# Searching over pressure for a target volume per atom in Al5NiCuPt2 (P3m1)

Using RPBE in SIESTA 5.4.2, I searched for the pressure that brings the volume per atom of Al5NiCuPt2 (P3m1) to 16.697 Å³, within 0.030 Å³. The settings are limited to 0, 1.5, 3 and 4.5 GPa, so any run has to use one of them.

I began with a run at 0 GPa and got 17.139 Å³.

The value so far is too high. Since pressure lowers the volume per atom, I moved to 1.5 GPa, which gave 16.912 Å³.

Following a straight line through the last two runs leads to about 2.9 GPa. The nearest available setting, 3 GPa, gave 16.697 Å³.

Since this lies within the tolerance, no further runs were needed. The search took three runs in total.